Aim: find among 10 crystals that contain phosphorus one whose density is 3.96 g/cm³, within 0.20 g/cm³. Candidates are run one by one with SevenNet-0 in SevenNet 0.13.0.

The mean atomic mass is available for all the candidates, as follows.

| candidate | mean atomic mass (u) |
|---|---|
| TiVP2 (Imm2) | 40.2 |
| ZnGeAsP (R3m) | 61.0 |
| Na6AsPO8 (P23) | 23.2 |
| Hf2TiP2O (I4/mmm) | 80.5 |
| Rb3PBr6 (Fm-3m) | 76.7 |
| Nb2AsP (Imm2) | 72.9 |
| Al12SbAs2P9 (Cm) | 36.4 |
| Y2PS (P4/mmm) | 60.2 |
| AlGa3AsP3 (R3m) | 50.5 |
| Fe4AsP (P4mm) | 54.9 |

For crystals that contain phosphorus, earlier data show a higher density mostly accompanying a higher mean atomic mass. That trend informs which candidate comes next.

We begin with ZnGeAsP. Its density is calculated as 4.59 g/cm³.

As the result is above the target, the next candidate should have a lower mean atomic mass. Fe4AsP, at 54.9 u, comes out at 7.58 g/cm³.

Fe4AsP does not follow the rule of thumb: its result is further from the target. Mean atomic mass alone is not enough to guide the choice, and we go on. Since that is too high, Na6AsPO8 is run next for its lower mean atomic mass (23.2 u). It gives 2.76 g/cm³.

On a straight line through the last two results, the target would lie at a mean atomic mass of roughly 31.1 u. Among the remaining candidates Al12SbAs2P9 comes closest, with 36.4 u. It gives 2.78 g/cm³.

The value falls short, so we pick AlGa3AsP3, with a higher mean atomic mass of 50.5 u. Result: 3.91 g/cm³.

This crystal meets the target of 3.96 g/cm³, so no further candidates need checking.